The aim is a mean nearest-neighbour distance of 2.6352 Å for AlAgAu (R3m), within 0.0020 Å, and the setting to vary is the shear strain between [0001] and [11-20]. Each run is a PET-OMat-S calculation in UPET. I can only run the calculation at 0, +1.2, +2.4 and +3.6 %, so I will restrict the search to these settings.

The first run, at +1.2 %, gives 2.6500 Å. That is too high, and a single run does not tell me which way to go, so I try 0 % next. This gives 2.6587 Å.

A linear estimate based on the last two runs points to about +3.2 %. At +3.6 %, the nearest available setting, the result is 2.6296 Å. If the value changed linearly, the target would be reached at about +2.9 %. The closest available setting is +2.4 %. It gives 2.6403 Å. No available setting works here. The target of 2.6352 Å falls between the results of the neighbours +2.4 % and +3.6 %, and neither is within the tolerance. The closest is +2.4 % at 2.6403 Å. Interpolating linearly, I would expect the target at roughly +3.0 %.